This search looked for the pressure that gave Al5AgS8 (F-43m) a minimum direct gap of 1.430 eV, within 0.020 eV. The minimum direct gap was calculated with PBE, using GPAW. Runs were possible only at the settings 0, 3, 6, 9 and 12 GPa, so the calculations were limited to these values.

I started at 9 GPa, which gave 1.584 eV. The value was above the target. Since one run could not show the direction, a second run was made at 6 GPa, which gave 1.516 eV. A linear estimate from the last two runs put the target at about 2.2 GPa. The closest setting available was 3 GPa, and the run there gave 1.426 eV. Since this lay within the tolerance, no further runs were needed, and three runs had been made in total.